Which of 14 crystals of space group C2 has a band gap of 4.20 eV, within 0.20 eV? The band gap is calculated for one candidate at a time. The calculations use PBE in SIESTA.

We start from known values. Earlier calculations give the volume per atom of all candidates, listed here.

```
candidate  volume per atom (Å³)
HfZnSi2O7                 11.83
Si3Sn                     21.76
TaNb3P4                   16.03
Si2SnS6                   24.25
Sb2AsPO10                 13.60
Si2SnO6                   14.02
Zn2SnO3                   14.63
LaTa2AlS8                 23.38
LaYTaNbO8                 13.39
Na4SiCS6                  22.85
CaZn2O3                   13.93
Si2SnSe6                  28.61
Si3GeO8                   13.88
Si3Ge                     19.55
```

Earlier results for crystals of space group C2 show a trend. Those with a larger volume per atom mostly have a smaller band gap. This guides the choice. The first calculation is for Sb2AsPO10. It gives a band gap of 1.77 eV. The value falls short. So the search moves to a smaller volume per atom. Next is HfZnSi2O7, with 11.83 Å³. It yields 4.09 eV. This is the crystal we were looking for.